The question is which of 16 crystals that contain nitrogen reaches a minimum direct gap of 1.537 eV, within 0.100 eV. I compute the candidates one by one with HSEsol in the unnamed code. The crystal structures had been relaxed with r2SCAN before these calculations.

Each candidate's mean atomic mass is known beforehand and appears below.

| candidate | structure | mean atomic mass (u) |
|---|---|---|
| AlGa2N3 | C2/m | 34.74 |
| YScGa6N8 | C2/m | 41.52 |
| Y2ScAlN4 | Cm | 38.22 |
| Sc4AlInN6 | C2/m | 33.81 |
| LaCN | C2/m | 54.98 |
| YAlN2 | C2/m | 35.98 |
| GaAlN2 | C2/m | 31.18 |
| Sc3In2N5 | Immm | 43.45 |
| Y2ScGaN4 | Cm | 43.56 |
| Ge2SiN4 | R3m | 32.77 |
| GaIn5N6 | P31m | 60.66 |
| HfGe2N4 | R3m | 54.25 |
| YSc2InN4 | I-4m2 | 43.71 |
| ScAl2InN4 | P4/mmm | 33.72 |
| Si3N4 | Fd-3m | 20.04 |
| Sc4AlN5 | Immm | 27.68 |

Earlier results for crystals that contain nitrogen show that those with a higher mean atomic mass mostly have a smaller minimum direct gap. I used this to choose among the candidates.

Sc4AlInN6 comes first, and its minimum direct gap is 2.779 eV. Since the value is above the target, I choose YSc2InN4, whose mean atomic mass is higher at 43.71 u. Its result is 1.774 eV. That is too high, so I take a crystal with a higher mean atomic mass next: HfGe2N4, with 54.25 u. It gives 2.175 eV. The result for HfGe2N4 moved away from the target, against the rule of thumb, so the mean atomic mass is not all that counts. I continue the search. To bring the value down, I pick GaIn5N6, with a higher mean atomic mass (60.66 u), and get 0.908 eV. A linear estimate gives a mean atomic mass of about 57.48 u. The nearest remaining candidate is LaCN with 54.98 u, and its result is 1.485 eV. This is the crystal I was looking for.